Among 12 crystals that contain palladium, I looked for one with a maximum atomic spin moment of 3.10 μB to within 0.10 μB, running PBE in Quantum ESPRESSO on one candidate after the other.

Earlier calculations already provide the density of states near the Fermi level of all candidates:

```json
[
  {"candidate": "Ni5Pd3", "structure": "I4/mmm", "DOS within 0.2 eV of the Fermi level (states/eV per atom)": 1.656},
  {"candidate": "CoPd", "structure": "P4/mmm", "DOS within 0.2 eV of the Fermi level (states/eV per atom)": 1.304},
  {"candidate": "Fe3Pd5", "structure": "Pmm2", "DOS within 0.2 eV of the Fermi level (states/eV per atom)": 0.802},
  {"candidate": "MnCoPd3Pt3", "structure": "P-4m2", "DOS within 0.2 eV of the Fermi level (states/eV per atom)": 1.199},
  {"candidate": "Fe3Co2Pd5", "structure": "C2/m", "DOS within 0.2 eV of the Fermi level (states/eV per atom)": 0.892},
  {"candidate": "Ni2Pd", "structure": "P6_3/mmc", "DOS within 0.2 eV of the Fermi level (states/eV per atom)": 2.044},
  {"candidate": "Fe2Ni2PdPt", "structure": "P2/m", "DOS within 0.2 eV of the Fermi level (states/eV per atom)": 0.866},
  {"candidate": "MnPd4", "structure": "I4/mmm", "DOS within 0.2 eV of the Fermi level (states/eV per atom)": 1.151},
  {"candidate": "Fe2CoPd", "structure": "R3m", "DOS within 0.2 eV of the Fermi level (states/eV per atom)": 0.860},
  {"candidate": "Fe2Co2NiPd", "structure": "P4/mmm", "DOS within 0.2 eV of the Fermi level (states/eV per atom)": 0.893},
  {"candidate": "CoNi3Pd2", "structure": "Amm2", "DOS within 0.2 eV of the Fermi level (states/eV per atom)": 1.367},
  {"candidate": "Ni2PdPt", "structure": "R-3m", "DOS within 0.2 eV of the Fermi level (states/eV per atom)": 1.559}
]
```

Among crystals that contain palladium, a higher density of states near the Fermi level has mostly gone with a smaller maximum atomic spin moment in earlier results, so the next candidate is chosen accordingly.

The search begins with Ni2PdPt, which gives 0.85 μB. The result is below the target, so I moved to a crystal with a lower density of states near the Fermi level, namely Fe3Pd5 at 0.802 states/eV per atom. It gives 3.11 μB. With this result inside the tolerance, the search is complete after two runs.